At what biaxial strain in the (0001) plane does Ni4Si3Ge (R3) reach a volume per atom of 11.67 Å³, to within 0.01 Å³? I run PET-OMat-S calculations in UPET to answer that. The available runs cover -3.6, -2.4, -1.2 and 0 %, with nothing in between.

My first run is at −1.2 %. It gives 11.78 Å³. So far the value comes out too high. I choose −2.4 % next because stretching a crystal usually gives it more volume, and it gives 11.71 Å³.

The linear estimate from the last two runs puts the target at about −3.1 %. At −3.6 %, the closest setting I can use, the value is 11.66 Å³. This meets the target 11.67 Å³ within the tolerance, so no further runs are needed.